# Finding the strain along [11-20] under uniaxial stress at which BN (R3m) reaches a target minimum direct gap

For BN (R3m), the aim is to find the strain along [11-20] under uniaxial stress at which the minimum direct gap comes to 4.655 eV, within 0.007 eV, using rev-vdW-DF2 calculations in VASP. Within this work, runs are possible at -2, -1, 0, +1 and +2 % and at no other settings.

The first run, at 0 %, gives 4.670 eV. The value is too high. Which way to move is not yet known from one run, so -2 % is tried next and gives 4.698 eV. Drawing a straight line through the last two results puts the target at about +1.1 %, so the next run is at +1 %, the nearest setting available. It gives 4.633 eV. The search ends without a match. Between 0 % and +1 %, which are neighbours among the available settings, the result passes the target of 4.655 eV, yet both values stay outside the tolerance. Of the two, 0 % comes closest, at 4.670 eV, and linear interpolation places the target near +0.4 %.